**Choice of share of As replaced by P for a target lattice parameter a of AlInBiAs (R3m)**

Target: a lattice parameter a of 7.64 Å for AlInBiAs (R3m), within 0.01 Å. The share of As replaced by P is varied, and each run is calculated with PBE in the unnamed code. Results can be obtained for 0, 33.3, 66.7 and 100 %, but not for intermediate or other settings.

Starting at 33.3 %, the result is 7.69 Å.

Since the value is too high and one point gives no direction, 100 % is tried next, giving 7.59 Å.

Fitting a straight line to the last two runs puts the target near 67 %. At 66.7 %, the nearest available setting, the result is 7.64 Å.

This is within tolerance of the target, 7.64 Å, and the search ends after three runs.